The task is to find a crystal among 11 point defects in crystals that contain tellurium whose change in volume per atom is -0.874 %. A deviation of 0.100 % is allowed. We calculate one candidate after another with PET-OMAD-S in UPET. Previous calculations provide the distance to the site's neighbours for all candidates. They are listed in the following table.

| candidate | crystal structure | defect | mean distance to neighbours (Å) |
|---|---|---|---|
| InTe | I4/mcm | P-doped, +1% biaxial strain in the (001) plane, cell of 32 atoms | 2.57 |
| PtTe2 | CdI2 type | P-doped, cell of 27 atoms | 2.43 |
| GeTe | R3m | In-doped, −1.5% biaxial strain in the (0001) plane, cell of 32 atoms | 3.01 |
| ScTe | P6_3/mmc | 25% Zr | 2.91 |
| K2Ag8Te3Se3 | Pmm2 | Rb-doped, cell of 32 atoms | 3.91 |
| BiSbTe3 | Immm | 8.33% As | 3.05 |
| HgZnTe2 | I-42d | Bi-doped, cell of 32 atoms | 2.72 |
| AlAuTe2 | R3m | Pb-doped, cell of 28 atoms | 3.11 |
| Ag2SnTe2Se | Cm | Cu-doped, cell of 36 atoms | 2.52 |
| Sr4Te3S | Pm-3m | Ba-doped, cell of 32 atoms | 3.31 |
| In2PTe | R-3m | Cl-doped, cell of 28 atoms | 3.02 |

Earlier results for point defects in crystals that contain tellurium show a trend. Those with a larger distance to the site's neighbours mostly have a larger change in volume per atom. We use this to choose the next candidate.

We begin with In-doped GeTe, which gives 0.301 %. Too high. We move to a smaller distance to the site's neighbours and choose P-doped InTe (2.57 Å). The result is -0.911 %. This crystal meets the tolerance. The search ends after two runs.